This section determines the biaxial strain in the (100) plane at which the Fermi velocity of AlCuPt2 (P4/mmm) reaches 6.094 ×10⁵ m/s, within 0.020 ×10⁵ m/s. The question is answered by calculations with PBE in GPAW. Results can be obtained at -1, -0.5, 0, +0.5 and +1 %, and at no other settings.

A first calculation is carried out at 0 % and returns 5.935 ×10⁵ m/s.

As the value is too low and the direction of change is not yet known, a second run at −1 % is performed, with a result of 6.098 ×10⁵ m/s.

This agrees with the target within the tolerance, so no further calculation is required.